The share of Si replaced by Ge at which the Debye temperature of Si (diamond) attains 658 K, within 10 K, was located by means of r2SCAN calculations in VASP. Runs are available at 0, 25, 62.5, 75 and 100 % and at no other settings.

An initial calculation at 75 % returned 420 K.

The value is too low, and one point alone does not indicate the direction of the trend. A second run at 100 % gave 375 K.

The step took the value away from the target. A run on the other side, at 62.5 %, returned 447 K.

The change was in the correct direction but insufficient, and we therefore proceeded to 0 %, which yielded 662 K.

The result is within the tolerance, and no further runs were needed. In total the search took four runs.